Using PET-MAD-S 1.6 in UPET 0.3.1, the bulk modulus of 10 crystals of space group I-4 is calculated one at a time until one comes to 58 GPa, within 6 GPa. Earlier calculations give the volume per atom for every candidate, as follows:

| candidate | volume per atom (Å³) |
|---|---|
| LiAl2AgSe4 | 23.932 |
| Cu2HgSiSe4 | 22.682 |
| TiSi5N8 | 10.059 |
| MgGa2GeN4 | 11.523 |
| Cu2HgSiS4 | 19.320 |
| Cu2HgSiTe4 | 28.195 |
| InCuSn2P4 | 23.443 |
| HgAl2Se4 | 26.114 |
| Si4PbC5 | 11.659 |
| LiAl2AgTe4 | 30.241 |

Among crystals of space group I-4, a larger volume per atom has mostly gone with a lower bulk modulus in earlier results. That helped decide which candidate to try.

First came MgGa2GeN4. Its bulk modulus came out at 175 GPa.

The result lies above the target. The next candidate was Cu2HgSiSe4, with a larger volume per atom of 22.682 Å³, and it gave 62 GPa.

Since that is close enough to 58 GPa, this crystal is the one the search was meant to find, and the search ends after two runs.